### Finding the strain along [110] under uniaxial stress that gives SrLi4Se2I2 (P4/mmm) a chosen uniaxial stress

The question is which strain along [110] under uniaxial stress brings the uniaxial stress of SrLi4Se2I2 (P4/mmm) to −0.5 GPa, within 0.1 GPa. Calculations with PET-OMAD-S in UPET 0.3.1 answer it. The set of possible settings is limited to -2, -1, +1 and +2 %.

First setting: +1 %. Result: 0.4 GPa.
The value so far is too high. It is known that more stretching needs more tensile stress. This points to −1 %. The run there gave −0.4 GPa.
This is close enough to −0.5 GPa. The search is complete.